A search among crystals that contain lithium for a chosen bulk modulus

I sought, among 11 crystals that contain lithium, a crystal with a bulk modulus of 27.1 GPa within 2.0 GPa. The bulk modulus was computed with PET-OMAD-S in UPET 0.3.1, one candidate at a time.

Earlier calculations provide the volume per atom of every candidate, and I collect them here.

```
candidate	structure	volume per atom (Å³)
LiIn2CuS4	I-4	21.469
LiMgPtSn	F-43m	16.485
LiIn3As2Se2	P-4m2	27.050
Na3Li	Fm-3m	32.153
Li4BrCl3	Cmmm	17.183
Li2ZrF6	P-31m	11.047
Li2Mg3As2Se	P4/mmm	18.489
Li2CdPt	F-43m	15.579
LiGa2AgTe4	I-4	29.557
LiAgCl2	P4/mmm	19.053
Li2HF	C2/m	8.017
```

Earlier results for crystals that contain lithium show that those with a larger volume per atom mostly have a lower bulk modulus. I use this to guide the choice of the next candidate.

I began with LiMgPtSn, for which the bulk modulus comes out as 90.5 GPa. Too high. The next choice is therefore Na3Li, with a larger volume per atom of 32.153 Å³. Its result is 9.0 GPa. On a linear estimate, the target corresponds to a volume per atom of about 28.673 Å³. Among the candidates not yet tried, LiGa2AgTe4 is closest with 29.557 Å³. Its result is 36.2 GPa. The search therefore ends without a match. Taken together with the rule I followed in choosing candidates, the results so far place the wanted crystal at a volume per atom between 29.557 Å³ and 32.153 Å³, yet none of the candidates I have not tried falls in that interval. The nearest result came from LiGa2AgTe4, at 36.2 GPa.